Among 8 vanadium-doped crystals that contain carbon, one was sought whose substitution energy came to 1.01 eV, to within 0.05 eV. The candidates were calculated one by one with PBEsol, using Quantum ESPRESSO 7.5.

The table below lists the distance to the site's neighbours of the candidates, taken from earlier calculations.

| candidate | crystal structure | defect | mean distance to neighbours (Å) |
|---|---|---|---|
| TiMoCN | P3m1 | V-doped, cell of 36 atoms | 2.1341 |
| Si6Ge5C | P3m1 | V-doped, cell of 36 atoms | 2.3997 |
| TiTaC2 | R-3m | V-doped, cell of 28 atoms | 2.1485 |
| Hf2TiC3 | P-3m1 | V-doped, cell of 24 atoms | 2.1677 |
| TaW2Mo2C5 | P3m1 | V-doped, cell of 40 atoms | 2.1658 |
| ZrTi2CN2 | I4/mmm | V-doped, cell of 30 atoms | 2.1726 |
| HfTiC | Cmmm | V-doped, cell of 24 atoms | 2.0536 |
| TiTaNb2C2 | P3m1 | V-doped, cell of 24 atoms | 2.0495 |

In choosing among the candidates, use was made of earlier results for vanadium-doped crystals that contain carbon: those with a larger distance to the site's neighbours had mostly shown a higher substitution energy.

For V-doped TaW2Mo2C5, the first candidate, the substitution energy was 0.34 eV.

This was too low, so a crystal with a larger distance to the site's neighbours was taken next: V-doped ZrTi2CN2, whose distance to the site's neighbours was 2.1726 Å. It gave 1.61 eV.

Since the result was too high, the search moved to V-doped Hf2TiC3, a crystal with a smaller distance to the site's neighbours of 2.1677 Å. Its value was 1.04 eV.

This crystal matched the target, and the search was complete after three runs.